**Finding the pressure that gives Zn3Bi2 (Pn-3m) the density we want**

We want the pressure at which the density of Zn3Bi2 (Pn-3m) reaches 7.734 g/cm³, within 0.040 g/cm³, and we find it with PW91 calculations in SIESTA. The settings we can actually compute are 0, 1.5, 3 and 6 GPa, and that is the full list.

We begin with 0 GPa, which gives 7.276 g/cm³.

Right now we are too low. Here the physics helps: pressure raises the density. That points us to 3 GPa, which gives 7.743 g/cm³.

This one lands close enough to 7.734 g/cm³, inside the tolerance, and the search ends.

An interpolation between the runs gives about 2.94 GPa for exactly 7.734 g/cm³.